# Finding the biaxial strain in the (10-10) plane that gives Ge3N4 (P31c) a target strain normal to the plane

At what biaxial strain in the (10-10) plane does the strain normal to the plane of Ge3N4 (P31c) reach -1.601 %, within 0.200 %? We answer this with PBEsol calculations in the unnamed plane-wave code. The settings open to us are limited to -2, -1, +1 and +2 %.

We started at -1 %, which gives 0.743 %.

The value so far is too high. Since a crystal that is stretched in a plane usually gets thinner across it, the next run uses +2 %, which gives -1.489 %. That meets the tolerance, and the search finishes after two runs.